The search covers 13 crystals that contain antimony, with the aim of finding a transverse speed of sound of 2.29 km/s (tolerance 0.04 km/s). Candidates were calculated one after another with PBE in VASP 6.6.1.

Earlier calculations give the following values of the mean nearest-neighbour distance for the candidates.

| candidate | mean nearest-neighbour distance (Å) |
|---|---|
| GaPb2SbO6 (P4/mmm) | 2.1332 |
| Ca3SbAs (Pmm2) | 3.0045 |
| Al3SbPN (P3m1) | 2.1936 |
| AgSbO3 (Fd-3m) | 2.1210 |
| Al4InSb5 (Imm2) | 2.7103 |
| InAlSb2 (R3m) | 2.7395 |
| AlGa3InSb5 (R3m) | 2.7075 |
| Ca6BiSbN2 (Fm-3m) | 2.6500 |
| AlGaSbP (P3m1) | 2.4853 |
| TiNiSb (half-Heusler) | 2.5772 |
| TiCoSb (half-Heusler) | 2.5503 |
| GaSb (wurtzite) | 2.6880 |
| AlGa3Sb2P2 (Amm2) | 2.4921 |

Earlier results for crystals that contain antimony show that those with a larger mean nearest-neighbour distance mostly have a lower transverse speed of sound. This trend guided the choice of candidates.

The calculation for TiNiSb, taken first, yields 2.83 km/s. Since the value exceeds the target, Ca3SbAs was taken next because of its larger mean nearest-neighbour distance of 3.0045 Å. The result is 1.89 km/s. Connecting the last two results by a straight line gives a mean nearest-neighbour distance of about 2.8227 Å for the target. The next candidate, InAlSb2 (2.7395 Å), gives 2.21 km/s. A straight line through the last two results puts the target at a mean nearest-neighbour distance of about 2.6732 Å. Of the remaining candidates, GaSb (2.6880 Å) comes nearest and gives 2.31 km/s. The result matches the target of 2.29 km/s within the tolerance, so this is the crystal sought.